Using PBE in VASP, we search for the biaxial strain in the (001) plane at which the density of Sc3InN4 (Cmmm) comes to 5.139 g/cm³, allowing a deviation of 0.020 g/cm³. Our calculations admit no settings other than -2.4, -1.2, 0, +1.2 and +2.4 %.

At +1.2 %, the starting point, the calculation yields 5.227 g/cm³. So far the value is too high. Given that stretching a crystal usually lowers its density, the search turns to +2.4 %, where the calculation yields 5.131 g/cm³. Here the result reaches the target of 5.139 g/cm³ within the tolerance, and the search ends.